**Screening point defects in crystals that contain rhenium for a target change in volume per atom**

Our task is to find, among 10 point defects in crystals that contain rhenium, a crystal whose change in volume per atom is 1.2 %, within 0.1 %. Each candidate is calculated in turn with PBE+D3(BJ), using VASP.

Below is the distance to the site's neighbours of each candidate, taken from earlier calculations.

| candidate | crystal structure | defect | mean distance to neighbours (Å) |
|---|---|---|---|
| ReMo3S8 | Pmm2 | 12.5% Br | 2.66 |
| ReMoTe2S2 | P3m1 | Sb-doped, cell of 24 atoms | 2.80 |
| Hf3ReS8 | P-6m2 | In-doped, cell of 36 atoms | 2.64 |
| ReMo3Se3S5 | Pm | P-doped, cell of 24 atoms | 2.43 |
| ReMoS4 | C2/m | P-doped, cell of 24 atoms | 2.43 |
| ReMoSn2S8 | Pmm2 | Sb-doped, cell of 24 atoms | 2.65 |
| NbReTeS3 | P3m1 | P-doped, cell of 24 atoms | 2.41 |
| ReMo3Se2S6 | Cm | 16.7% Cl | 2.72 |
| ReSnSeS3 | P3m1 | Al-doped, cell of 24 atoms | 2.51 |
| ReMoTeS3 | P3m1 | 16.7% Cl | 2.58 |

We let earlier results for point defects in crystals that contain rhenium guide the choice. In those, a larger distance to the site's neighbours mostly came with a larger change in volume per atom.

We begin with P-doped NbReTeS3, for which the calculation gives −0.9 %. Too low, then, and so the next candidate should have a larger distance to the site's neighbours. We take ReMoTeS3 with 16.7% Cl (2.58 Å) and find 1.1 %. This is the crystal we were looking for, and the search ends here after two runs.